The search covers 13 crystals of space group P-43m and seeks an elastic constant C11 of 30.05 GPa, within 6.00 GPa. Each step is one PET-OMat-S calculation in UPET 0.3.1.

Table: formation energy for each candidate, from earlier calculations.

| candidate | formation energy (eV/atom) |
|---|---|
| Ge5C3 | 0.57 |
| TiSi3Ge4 | 0.23 |
| Mg3Cu3P4 | -0.19 |
| Mg3Cu3As4 | -0.14 |
| Rb4MoSe4 | -0.82 |
| Y3BePS4 | -1.56 |
| Ti3SnC4 | 0.10 |
| Sr4GeBr4 | -1.52 |
| Si7Sn | 0.08 |
| Zn3Cu3P4 | 0.03 |
| Cd4TeSe3 | -0.57 |
| Mg3Cu3Bi4 | 0.17 |
| Mg3Cu3Sb4 | 0.00 |

For crystals of space group P-43m, a higher formation energy has mostly gone with a higher elastic constant C11 in earlier results, and the choice follows this.

Mg3Cu3P4 is calculated first and gives 107.35 GPa. The value exceeds the target, so the choice moves to a lower formation energy. Rb4MoSe4 (-0.82 eV/atom) gives 25.69 GPa. That is the crystal we were looking for, found after two runs.